Sc2BeP2S (P-6m2): setting the lattice parameter a by pressure

The task for Sc2BeP2S (P-6m2) is to find the pressure that brings its lattice parameter a to 3.86 Å, within 0.01 Å, using r2SCAN calculations in GPAW 26.7.0. Available settings for the runs: 0, 1.5, 3 and 6 GPa, and no others.

Starting point 6 GPa yields 3.73 Å. With the value too low and the fact that pressure usually shortens the lattice parameters, 1.5 GPa is the next setting to run. It yields 3.82 Å. A straight line through the last two runs reaches the target near -0.5 GPa. The nearest available setting is 0 GPa, which gives 3.86 Å. This meets the tolerance. Search finished.